Finding the strain along [001] under uniaxial stress at which Co2NiPt (Cmmm) reaches a target density

Problem: for Co2NiPt (Cmmm), which strain along [001] under uniaxial stress brings the density to 12.668 g/cm³ within 0.008 g/cm³? Each trial is a PET-OMat-S calculation in UPET 0.3.1. The search is restricted to -2.25, -1.5, -0.75 and 0 %, since no other settings can be run.

A first run at 0 % yields 12.571 g/cm³.

The value is too low. We know that stretching a crystal usually lowers its density, so -1.5 % is the setting to try, and it yields 12.667 g/cm³. This matches 12.668 g/cm³ within the tolerance, which ends the search.